At what biaxial strain in the (100) plane does the density of InNi6As (P4/mmm) reach 9.46 g/cm³, within 0.02 g/cm³? This is determined by calculations with PBEsol in GPAW 26.7.0. The runs are restricted to the settings -1.2, 0, +1.2 and +2.4 %. Intermediate values cannot be computed.

The first run, at 0 %, gives 9.57 g/cm³. It is known that stretching a crystal usually lowers its density. With the current value too high, this points to +2.4 % as the next setting, which gives 9.41 g/cm³. A straight line through the last two runs reaches the target at about +1.6 %. The nearest setting available is +1.2 %, which gives 9.49 g/cm³. Since +1.2 % and +2.4 % are neighbours among the available settings and bracket the target of 9.46 g/cm³ without either meeting the tolerance, no suitable setting exists. The better of the pair is +1.2 %, which gives 9.49 g/cm³. A linear fit between the two results puts the crossing at about +1.6 %.

The runs described above are tabulated here in chronological order.

| strain (%) | density (g/cm³) |
|---|---|
| 0 | 9.57 |
| 2.4 | 9.41 |
| 1.2 | 9.49 |